# Adjusting biaxial strain in the (100) plane to reach a target in-plane stress in Pt7IrSi8 (Pm)

Calculations at the PBE level in VASP are used here to find at which biaxial strain in the (100) plane the in-plane stress of Pt7IrSi8 (Pm) equals −4.3 GPa, within 0.9 GPa. We can run the calculations at -3, -1.5, +1.5 and +3 %, and at no other settings.

Starting at +1.5 %, the calculation gives 4.5 GPa. Our value at this stage is too high, and more stretching needs more tensile stress. The next setting is therefore −1.5 %, with a result of −4.9 GPa. Here the result falls within the tolerance around the target −4.3 GPa, and the search ends.